A crystal with a maximum atomic spin moment of 2.8 μB (tolerance 0.2 μB) is sought among 11 crystals that contain copper. Each candidate is calculated in turn, using PBE+U in VASP 6.6.1.

For reference, the volume per atom of each candidate, known from previous calculations, is tabulated here.

| candidate | structure | volume per atom (Å³) |
|---|---|---|
| EuCu3Si7 | R-3c | 15.8 |
| TaV3Cu2O8 | R-3m | 11.6 |
| EuCu8Si4 | I4/m | 15.5 |
| MnInCu2F7 | Imma | 14.5 |
| TaFeCuO4 | P4_322 | 12.4 |
| YV3CuO8 | P3m1 | 11.8 |
| Eu2Cu3P4 | Ibam | 18.2 |
| Eu2Cu3As4 | Ibam | 20.3 |
| NaVCuO4 | P4_322 | 11.2 |
| MnCu3F6 | R-3 | 13.1 |
| FeCuGe2O6 | C222 | 16.5 |

Among crystals that contain copper, earlier results indicate that a larger volume per atom mostly goes with a larger maximum atomic spin moment. The choice of candidates was guided by this.

1. The first candidate is TaFeCuO4. Its maximum atomic spin moment comes out as 3.7 μB.
2. Above target, hence a candidate with a smaller volume per atom: NaVCuO4 (volume per atom 11.2 Å³) gives 0.6 μB.
3. A straight line through the last two results puts the target at a volume per atom of about 12.1 Å³. Of those left, YV3CuO8 comes nearest (11.8 Å³) and gives 1.1 μB.

The search was concluded with no match found. A volume per atom between 11.8 Å³ and 12.4 Å³ is expected for the wanted crystal, based on the results obtained and the rule followed, and the untried candidates were checked against that range without success. Nearest result: TaFeCuO4, 3.7 μB.